For Fe2CoO4 (spinel), we search for the share of Fe replaced by Cr that brings the mean nearest-neighbour distance to 1.9409 Å, allowing a deviation of 0.0030 Å. All runs use PBE in VASP. Only the following settings are available for runs: 0, 25, 50, 75 and 100 %.

The run at 100 % comes first and gives 1.9919 Å.

The result at the extreme setting exceeds the target, which leaves settings on a single side. Of these, 50 % is the next to run, and it returns 1.9565 Å.

The linear estimate from the last two runs is about 28 %. The nearest setting we can use is 25 %, and it yields 1.9412 Å.

With 1.9412 Å at 25 %, the target is met. In total we needed three runs.